Calculations with SevenNet-l3i5 in SevenNet, done one candidate at a time, were used to find which of 11 crystals of space group Fmm2 has a maximum zone-centre phonon frequency without LO shift of 217 cm⁻¹, within 20 cm⁻¹. Each candidate already has a calculated mean nearest-neighbour distance from earlier work. These are the values:

| candidate | mean nearest-neighbour distance (Å) |
|---|---|
| TiVMn2B2 | 2.23 |
| Si3CO8 | 1.51 |
| W3Si5Ge | 2.63 |
| K2Sr8Si3S5 | 2.84 |
| Si3Ge | 2.38 |
| Li2In2Sn2Sb3As | 2.79 |
| Au12Pb3Sb | 2.86 |
| Ag3W4 | 2.73 |
| Al3CoCu2 | 2.43 |
| Ga2In2Te3Se | 2.77 |
| Al4P2TeSe | 2.45 |

Earlier results for crystals of space group Fmm2 show that those with a larger mean nearest-neighbour distance mostly have a lower maximum zone-centre phonon frequency without LO shift. That guides the choice here. The calculated maximum zone-centre phonon frequency without LO shift of Al4P2TeSe, the first candidate, is 420 cm⁻¹. Too high, so next a crystal with a larger mean nearest-neighbour distance: Ag3W4 (2.73 Å), which gives 211 cm⁻¹. That is close enough to 217 cm⁻¹ to be within the tolerance, so this crystal is the one sought.